### Which biaxial strain in the (001) plane brings Li2GaRh (F-43m) to the wanted strain normal to the plane

The question was at which biaxial strain in the (001) plane the strain normal to the plane of Li2GaRh (F-43m) reaches −1.304 %, within 0.300 %. I answered it with N12 calculations in VASP. Keep in mind that the calculations can only be done at -2.4, -1.2, +1.2 and +2.4 %.

The run at +2.4 % came first, with −2.850 %.
With the current value too low, and given that a crystal that is stretched in a plane usually gets thinner across it, the sensible next step was −1.2 %. It produced 1.609 %.
Drawing a straight line through the last two results puts the target near +1.2 %, so I went to the closest setting, +1.2 %, and got −1.470 %.
With that, the target of −1.304 % is met within the tolerance, and the search is done.